**Search among crystals that contain lanthanum for a given bulk modulus**

The question is which of 10 crystals that contain lanthanum reaches a bulk modulus of 93 GPa to within 6 GPa. Candidates are calculated one after another with MACE-MPA-0 in MACE.

The table below lists the mean nearest-neighbour distance of each candidate, taken from earlier calculations.

| candidate | structure | mean nearest-neighbour distance (Å) |
|---|---|---|
| LaYGa2O6 | P4/mmm | 2.10 |
| La2ZnSiO6 | R-3 | 1.97 |
| LaAl2BiO6 | P4/mmm | 2.06 |
| KLaTi2O6 | P4/mmm | 2.12 |
| LaBi2 | Cmmm | 3.37 |
| LaTi2CuO6 | P4/mmm | 2.10 |
| LaNd | R-3m | 3.71 |
| LaYRu6B4 | P6/mmm | 2.34 |
| La2InBiO6 | P-6m2 | 2.27 |
| LaY3P4 | I4/mmm | 2.86 |

Earlier work on crystals that contain lanthanum shows that a larger mean nearest-neighbour distance is mostly found together with a lower bulk modulus, and this is used to direct the search.

First to be calculated is LaBi2, with 48 GPa. Too low. Moving to a smaller mean nearest-neighbour distance, the search takes LaY3P4, whose mean nearest-neighbour distance is 2.86 Å, and obtains 84 GPa. Below target. Next: LaYRu6B4, smaller mean nearest-neighbour distance (2.34 Å). Result: 180 GPa. No crystal was found to meet the target of 93 GPa. According to the rule governing the search and the values obtained so far, the required mean nearest-neighbour distance lies between 2.34 Å and 2.86 Å, and none of the untried candidates lies within that span. Closest recorded value: 84 GPa, for LaY3P4.